Among 9 crystals that contain sulfur, one with a band gap of 0.6 eV, within 0.1 eV, was sought. The band gap was calculated for one candidate at a time with ABINIT at the PBEsol level. The calculations were based on structures relaxed in advance with PBE. For all candidates, the mean atomic mass was known beforehand. The values are given below.

| candidate | mean atomic mass (u) |
|---|---|
| SnS2 (Pa-3) | 60.9 |
| Cd2HgSeS2 (P3m1) | 94.8 |
| Pb2SeS (R-3m) | 131.4 |
| ZrSO (P4/nmm) | 46.4 |
| Zn2SeS (P-4m2) | 60.4 |
| IrS2 (rutile) | 85.4 |
| RbOs2S6 (Fd-3m) | 73.1 |
| ZrS2 (I4_1/amd) | 51.8 |
| GaCuS2 (I-42d) | 49.3 |

Earlier results for crystals that contain sulfur show that those with a higher mean atomic mass mostly have a smaller band gap. This is used to guide the choice of candidates.

1. The search was started with RbOs2S6. Its band gap was found to be 0.0 eV.
2. Since the last result was too low, a candidate with a lower mean atomic mass was taken. For GaCuS2 (49.3 u), 0.6 eV was obtained.

This crystal meets the tolerance and is recorded as the result of the search, which required two runs.